At what pressure does the refractive index at 589 nm with excitons of CF4 (C2/c) reach 1.34 within 0.01? Runs with HSE06+BSE in VASP 6.6.1 settle this. Geometries come from a separate, earlier relaxation with HSE06+D3. Calculations are available only at 0, 2, 4, 6 and 8 GPa, so the answer must be chosen from these settings.

The first run, at 6 GPa, gives 1.42. With the value above the target and no slope available from one run, a second run is made at 4 GPa, giving 1.40. A straight line through the last two runs reaches the target near -2.0 GPa. The nearest available setting, 0 GPa, gives 1.34. The target of 1.34 is thereby reached within the tolerance, after three runs in total.